This search goes through 15 crystals that contain sulfur for a volume per atom of 28.01 Å³, within 0.50 Å³. SevenNet-l3i5 calculations in SevenNet 0.13.0 treat one candidate at a time. Candidates with their known mean atomic mass:

```
candidate,mean atomic mass (u)
Ge6Se5S (P2/m),71.89
Hg4Te2SeS (P4/mmm),146.07
AlGaCu2S4 (I-4),44.00
Zr2Si2SO7 (Cm),31.89
Li4ZrS3O (Cmc2_1),25.68
VAlSi2S2 (P4mm),33.04
Nb6PbS16 (Amm2),55.55
TiPbSO2 (P4/mmm),63.83
Ga2TeS2 (I4_1md),66.23
Zn2Cd3Se2S3 (R3m),72.21
MgCd3Se3S (R3m),78.81
RbS3Cl (R3m),43.42
Mo4SeS7 (R3m),57.27
ScGeSbS4 (I-4m2),52.51
HfSnS4 (P-42_1m),70.91
```

For crystals that contain sulfur, earlier results link a higher mean atomic mass to a larger volume per atom in most cases, which helps pick the next candidate.

For Ga2TeS2, the first candidate, the volume per atom comes out as 27.16 Å³. Too low. Next comes HfSnS4, with a higher mean atomic mass of 70.91 u. Result: 23.32 Å³. Contrary to the guide, HfSnS4 moves the result away from the target. Other factors besides the mean atomic mass matter here. The search continues. Since the value is too low, Zn2Cd3Se2S3 is tried next for its higher mean atomic mass of 72.21 u. It gives 25.17 Å³. That is too low, so the next candidate has a higher mean atomic mass: MgCd3Se3S, at 78.81 u. It gives 28.26 Å³. The result lies within the tolerance, so this is the crystal being sought.